Finding the biaxial strain in the (001) plane that gives La4Y2O9 (C2/m) a chosen density

The task here is to find the biaxial strain in the (001) plane at which the density of La4Y2O9 (C2/m) comes to 6.05 g/cm³, within 0.01 g/cm³. We answer it by calculation with PBE in VASP. For this question the available settings are 0, +1, +2 and +3 %, and the answer must be drawn from among them.

A first calculation at 0 % yields 6.18 g/cm³. It helps here to recall that stretching a crystal usually lowers its density. The value obtained so far is too high, so the next run uses +1 %, on the side this indicates, and yields 6.14 g/cm³.

By a linear estimate from the two latest runs the target lies at about +3.2 %, so the next run is made at +3 %, the nearest setting available. It gives 6.06 g/cm³. This lies within the tolerance of the target, so the search ends after three runs.

The table below lists every run described above, in the order in which it was made.

```
strain (%)  density (g/cm³)
0                      6.18
1                      6.14
3                      6.06
```